Among 11 crystals that contain aluminium, one is sought whose formation energy equals -0.5458 eV/atom within 0.0500 eV/atom. Each candidate is calculated in turn with SevenNet-0 in SevenNet.

Values of the mean nearest-neighbour distance for the candidates are known from earlier calculations and are collected below.

```json
[
  {"candidate": "YScAl2In4N8 (Fmm2)", "mean nearest-neighbour distance (Å)": 2.2078},
  {"candidate": "Sc2Al2SnC2 (R3m)", "mean nearest-neighbour distance (Å)": 2.2248},
  {"candidate": "Al4GaB3As8 (Cm)", "mean nearest-neighbour distance (Å)": 2.2489},
  {"candidate": "ScAlGa4In2O12 (P1)", "mean nearest-neighbour distance (Å)": 1.9062},
  {"candidate": "Ti3Al5Co4 (Pm)", "mean nearest-neighbour distance (Å)": 2.5309},
  {"candidate": "Al8Cu3Ir (C2)", "mean nearest-neighbour distance (Å)": 2.5201},
  {"candidate": "Al2CoRh (Heusler)", "mean nearest-neighbour distance (Å)": 2.5469},
  {"candidate": "YScAlN3 (Imm2)", "mean nearest-neighbour distance (Å)": 2.1608},
  {"candidate": "Al3As2P (I-4m2)", "mean nearest-neighbour distance (Å)": 2.4340},
  {"candidate": "YScAl2N4 (Fmmm)", "mean nearest-neighbour distance (Å)": 2.1247},
  {"candidate": "CeAl2Ga2 (I4/mmm)", "mean nearest-neighbour distance (Å)": 2.6856}
]
```

Among crystals that contain aluminium, a larger mean nearest-neighbour distance has mostly gone with a higher formation energy in earlier results, and the search makes use of this. The first candidate is Ti3Al5Co4, whose formation energy comes out as -0.4741 eV/atom. Because the last result is too high, the search moves to a crystal with a smaller mean nearest-neighbour distance, namely Al3As2P (2.4340 Å). The result is -0.5433 eV/atom. This is close enough to the target of -0.5458 eV/atom, and the search among the crystals ends here.